# Screening crystals of three elements by volume per atom

Which of 11 crystals of three elements has a volume per atom of 23.6 Å³, within 0.6 Å³? The volume per atom is calculated with PBE in SIESTA 5.4.2 for one candidate at a time.

Listed below is the mean atomic mass of every candidate, which is known in advance.

```
candidate,structure,mean atomic mass (u)
VCoO4,Cmmm,28.98
Ni6Bi5Sb,R32,126.57
InCu7O4,C2/m,51.97
Sr3Ru2O7,I4/mmm,48.08
Na3ZrF8,Cmcm,26.01
MgHgSe2,R3m,95.71
AlCoNi,P3m1,48.20
Sr2HfO4,Pbam,59.68
Al4As3N,Cmmm,43.34
LaCrSb3,Pbcm,111.24
AlInSe3,R3c,75.74
```

For crystals of three elements, earlier results indicate that the volume per atom is mostly larger where the mean atomic mass is higher. The search uses this as a guide.

1. The first candidate is InCu7O4, and its volume per atom comes out as 14.7 Å³.
2. Since the result is too low, the next candidate has a higher mean atomic mass. This is MgHgSe2, at 95.71 u, and it gives 29.1 Å³.
3. On a straight line through the two latest results, the target lies near a mean atomic mass of 79.00 u. Among the remaining candidates, AlInSe3 (75.74 u) is closest and yields 24.0 Å³.

Since this is within the tolerance of the target value, this crystal is the one that was looked for, found after three runs.